**Which strain along [001] under uniaxial stress brings SiO2 (I4_1/amd) to the wanted transverse strain?**

At which strain along [001] under uniaxial stress does the transverse strain of SiO2 (I4_1/amd) come to −0.469 %, within 0.040 %? We run AM05 calculations in SIESTA to find out. At present the workflow accepts just the settings -2, -1, +1 and +2 %.

We start at −1 % and get 0.221 %. The current value is too high, and a crystal that is stretched in one direction usually shrinks across it. The next run therefore uses +1 % and returns −0.222 %. A straight line through the last two runs reaches the target at about +2.1 %. The nearest available setting is +2 %, and it gives −0.443 %. This falls within the tolerance, which completes the search in three runs.